## On the choice of biaxial strain in the (100) plane that gives Li2FeO3 (Cmc2_1) a desired density

For Li2FeO3 (Cmc2_1), the aim is to find the biaxial strain in the (100) plane at which the density comes to 3.129 g/cm³ within 0.006 g/cm³. Calculations with PBEsol, carried out in VASP, settle the matter. The calculations, however, can be carried out only at the settings -1, 0, +1 and +2 %, and the answer must therefore be sought among these values.

At 0 %, the starting point, the result is 3.088 g/cm³. It is known that stretching a crystal usually lowers its density. With the current value too low, this fixes the side on which the search must continue, and the run with −1 % returned 3.127 g/cm³. The result falls within the tolerance of the target, and the search is complete after two runs.